For Pd8PI (P-4), the mean nearest-neighbour distance depends on the strain along [110] under uniaxial stress. The search seeks a mean nearest-neighbour distance of 2.3767 Å, within 0.0005 Å. The calculations use UPET 0.3.1 with PET-MAD-S 1.6. Calculations are available only at -2, -1, 0, +1 and +2 %.

The first run is made at 0 %. The result is 2.3849 Å.

The last result was too high. In general, stretching a crystal usually moves its atoms apart. This led to -1 % as the next setting, with a result of 2.3805 Å.

The last two runs define a straight line. It meets the target at about -1.9 %. The next run is at -2 %, the nearest setting. The result is 2.3769 Å.

The value is within the tolerance of the target, so the search stopped.